### Searching crystals with the half-Heusler structure for a target maximum zone-centre phonon frequency without LO shift

Among 14 crystals with the half-Heusler structure, the aim is to find a crystal with a maximum zone-centre phonon frequency without LO shift of 248 cm⁻¹, within 8 cm⁻¹. The calculations use PBE in Quantum ESPRESSO 7.5 and treat one candidate at a time. Earlier calculations give the following bulk modulus for each of the candidates.

```
candidate  bulk modulus (GPa)
CuPtSb                    118
HfPtSi                    161
ZrCoP                     167
MnPtSb                    110
VNiSi                     170
TiNiSi                    157
ZrNiGe                    138
YPtBi                      88
TiNiGe                    145
ZrPtGe                    145
VCoSi                     192
LiZnP                      63
TaFeSb                    175
HfNiGe                    143
```

Since earlier results for crystals with the half-Heusler structure show a higher bulk modulus mostly going with a higher maximum zone-centre phonon frequency without LO shift, the bulk modulus is used to guide the choice.

Starting with VCoSi, the calculation gives 358 cm⁻¹. This is above the target, and ZrNiGe is chosen next for its lower bulk modulus of 138 GPa. It yields 243 cm⁻¹. This is the crystal sought, since its result meets the target of 248 cm⁻¹.